**The minimum direct gap of SnPbO3 (cubic perovskite) as a function of the pressure**

The task is to find the pressure that brings the minimum direct gap of SnPbO3 (cubic perovskite) to 2.699 eV, within 0.040 eV. Each run is a calculation with PBE in GPAW. Calculations are available only at the following settings: 0, 3, 6 and 9 GPa.

The search starts at 0 GPa, which gives 2.185 eV.

The value from the first run is too low. That run used the outermost setting, so nothing lies further in that direction. We therefore turn to 6 GPa, and obtain 2.718 eV. The target of 2.699 eV is thus met. The search required two runs.